At which biaxial strain in the (001) plane does the mean nearest-neighbour distance of Zr2Ta3NbN3 (Cm) hit 2.1731 Å, within 0.0006 Å? We find out by running PBEsol calculations in VASP 6.6.1. For this study, runs are limited to 0, +0.5, +1 and +1.5 %, with nothing in between.

At 0 %, the first result is 2.1620 Å.

So far the result is too low. We know that stretching a crystal usually moves its atoms apart, so that points to +0.5 % as the next setting. It gives 2.1657 Å.

From the last two runs, a linear estimate lands at about +1.50 %. The closest setting we can use is +1.5 %. Result: 2.1733 Å.

Close enough to the target of 2.1731 Å, so we are done after three runs.